# Which pressure gives BaSnO3 (cubic perovskite) the maximum zone-centre phonon frequency without LO shift I want

I wanted the pressure at which BaSnO3 (cubic perovskite) has a maximum zone-centre phonon frequency without LO shift of 692.6 cm⁻¹, to within 8.0 cm⁻¹. To find it, I ran PBEsol in Quantum ESPRESSO. Runs are possible at 0, 5, 10 and 20 GPa and at no other settings.

I started at 0 GPa, which gives 611.4 cm⁻¹.

The next run uses 10 GPa and gives 697.4 cm⁻¹. I chose it because the first run, made at the extreme setting, gave a result that was too low, so only settings on one side were left.

That is close enough to 692.6 cm⁻¹, so I ended the search here.